### Screening crystals that contain indium for a chosen minimum direct gap

I looked among 9 crystals that contain indium for a minimum direct gap of 1.332 eV, within 0.070 eV. The minimum direct gap was calculated for one candidate after another, with r2SCAN in VASP. For the structures I relied on a prior relaxation with PBEsol.

I already had the mean atomic mass for each candidate, as given below.

<table>
<tr><th>candidate</th><th>mean atomic mass (u)</th></tr>
<tr><td>Sc2InBN4 (P2/m)</td><td>34</td></tr>
<tr><td>In6MoO12 (R-3)</td><td>51</td></tr>
<tr><td>NbInO4 (P-4m2)</td><td>45</td></tr>
<tr><td>Al3Ga4InSb8 (R3m)</td><td>91</td></tr>
<tr><td>Al3In2Sb2P3 (Cm)</td><td>65</td></tr>
<tr><td>YScIn2N4 (R-3m)</td><td>52</td></tr>
<tr><td>YAl2InN4 (Pmm2)</td><td>39</td></tr>
<tr><td>Al6InSb5As2 (Imm2)</td><td>74</td></tr>
<tr><td>Sc5Al2InN8 (I-4m2)</td><td>32</td></tr>
</table>

For crystals that contain indium, earlier results indicate that a higher mean atomic mass mostly goes with a smaller value of minimum direct gap, and I chose the candidates with this in mind.

My first calculation was for Al3Ga4InSb8. The result is 0.429 eV.

The result lies below the target, so the next candidate was Al3In2Sb2P3, with a lower mean atomic mass of 65 u. Its result is 1.442 eV.

The linear estimate from the last two results is a mean atomic mass of about 68 u. Among the remaining crystals, Al6InSb5As2 with 74 u is nearest, and its result is 1.102 eV.

I made three runs in total and did not find the crystal I was looking for. By the rule behind the search and the values obtained, its mean atomic mass should lie between 65 u and 74 u. None of the candidates left untried falls in that window. The nearest value came from Al3In2Sb2P3, with 1.442 eV.